### Dependence of the band gap of Ge2SiN4 (Cc) on biaxial strain in the (001) plane

Calculations with PBE+D3 in CP2K are used to locate the biaxial strain in the (001) plane at which the band gap of Ge2SiN4 (Cc) equals 2.61 eV to within 0.01 eV. The geometries come from a prior relaxation with PBEsol. Runs are available only at -1.5, -1, -0.5 and 0 %.

We begin at -1.5 % and obtain 2.72 eV.

With the first run at an end of the range and its result too high, the remaining candidates lie on one side. -0.5 % is run next and gives 2.61 eV. The result matches the target of 2.61 eV within the tolerance, so the search stops after two runs.